Calculations with PBE in the unnamed code are used to find out at which biaxial strain in the (0001) plane the volume per atom of Ta5W2C7 (R-3m) equals 11.29 Å³, to within 0.01 Å³. Runs are available only at the following settings: 0, +0.75, +1.5 and +2.25 %.

The search starts at 0 %, where the result is 11.00 Å³. So far the value is too low. It is known that stretching a crystal usually gives it more volume, and this points to +0.75 % as the next setting. The run there returns 11.10 Å³. From the last two runs, a linear estimate puts the target at about +2.18 %. The run is made at +2.25 %, the nearest available setting, and gives 11.29 Å³. That is close enough to the target of 11.29 Å³, and the search stops after three runs.